This search looks for the share of Sc replaced by Al at which Sc2O3 (R-3c) reaches a band gap of 4.35 eV, within 0.07 eV. I ran the calculations with PBE in CP2K 2026.2. I can only run calculations at the following settings: 0, 25, 50, 75 and 100 %.

I began with a run at 50 %, which gave 4.69 eV. The value is above the target. To find the direction, I tried 75 %, which gave 5.12 eV.

A straight line through the last two runs reaches the target at about 30 %. The nearest available setting is 25 %, which gave 4.33 eV. The result lies within the tolerance of the target, so no further runs are needed.